### Selection of crystals of three elements by effective electron mass

Which of 10 crystals of three elements has an effective electron mass of 0.901 mₑ, within 0.030 mₑ? The effective electron mass is calculated for one candidate at a time with r2SCAN in the unnamed plane-wave code.

The table lists the band gap of each candidate, taken from earlier calculations.

| candidate | structure | band gap (eV) |
|---|---|---|
| Pb6TeSe5 | P-6m2 | 1.16 |
| BaSnO3 | cubic perovskite | 1.56 |
| Si4SnC5 | R3m | 1.42 |
| Cd6TeSe5 | P3m1 | 0.50 |
| TaInO4 | Cmmm | 3.05 |
| Sn2Sb2O7 | Fd-3m | 2.39 |
| Hf2CN4 | P-3m1 | 2.81 |
| Ga5InAs6 | P3m1 | 0.47 |
| La2Ti2O7 | Cmc2_1 | 3.28 |
| Sc4AlN5 | C2/m | 0.61 |

Among crystals of three elements, those with a larger band gap mostly have a larger effective electron mass. The search uses this as a guide.

The search starts with Cd6TeSe5. The result is 0.092 mₑ. The value falls short. Moving to a larger band gap, the next candidate is Sn2Sb2O7 (2.39 eV). It gives 0.399 mₑ. The result is below the target. The next candidate should have a larger band gap. La2Ti2O7, at 3.28 eV, gives 1.559 mₑ. By a straight line through the last two results, the target lies at a band gap of about 2.78 eV. Among those not yet calculated, Hf2CN4 is closest, with 2.81 eV. Its result is 0.902 mₑ. This crystal is the match. The search took four runs.